The task is to find the biaxial strain in the (0001) plane that brings the mean nearest-neighbour distance of Si2GeSn (P-6m2) to 2.4526 Å, within 0.0020 Å. Each run is a calculation with PET-MAD-S 1.6 in UPET. Runs are possible only at the settings -1.2, 0, +1.2 and +2.4 %.

Step 1: run at 0 %. The value is 2.4615 Å. Physics helps here: stretching a crystal usually moves its atoms apart. The current value is too high. So we move to -1.2 %. Its result is 2.4515 Å. The value matches the target within the tolerance. The search is complete after two runs.